A target mean nearest-neighbour distance of 2.4041 Å for Al3AsP2 (C222), within 0.0009 Å, is approached by varying the biaxial strain in the (001) plane, with each run computed using GFN1-xTB in tblite. No settings other than 0, +0.8, +1.6 and +2.4 % were available for the calculations.

An initial run at 0 % yields 2.3924 Å.

Because stretching a crystal usually moves its atoms apart and the current value was too low, +1.6 % was chosen for the next run, giving 2.4042 Å. The target of 2.4041 Å is thus met within the tolerance, and no further runs were required.